Screening of crystals that contain strontium for a given mean nearest-neighbour distance

Candidates are taken from 12 crystals that contain strontium and calculated one by one with the unnamed code at the HSE06 level, until one has a mean nearest-neighbour distance within 0.030 Å of 3.021 Å.

Known values of mean atomic mass for all candidates:

| candidate | structure | mean atomic mass (u) |
|---|---|---|
| SrZnO2 | Cmcm | 46 |
| Sr2SnO4 | Cmce | 51 |
| SrGeO3 | cubic perovskite | 42 |
| SrAgGe3 | I4mm | 83 |
| SrMoTeO6 | P312 | 45 |
| SrFeO3 | cubic perovskite | 38 |
| SrNiS3 | P6_3/mmc | 48 |
| SrPbO3 | cubic perovskite | 69 |
| Sr2ZnBiP | P2_1/m | 96 |
| Sr2HgPt | R3m | 143 |
| SrTaO3 | cubic perovskite | 63 |
| SrZnO2 | Pnma | 46 |

For crystals that contain strontium, earlier results indicate that the mean nearest-neighbour distance is mostly larger where the mean atomic mass is higher. Candidates are selected accordingly.

1. First calculated: SrTaO3, with a mean nearest-neighbour distance of 2.179 Å.
2. The result falls short of the target. The next choice, Sr2HgPt, has a higher mean atomic mass of 143 u and gives 3.024 Å.

Search complete: this crystal meets 3.021 Å.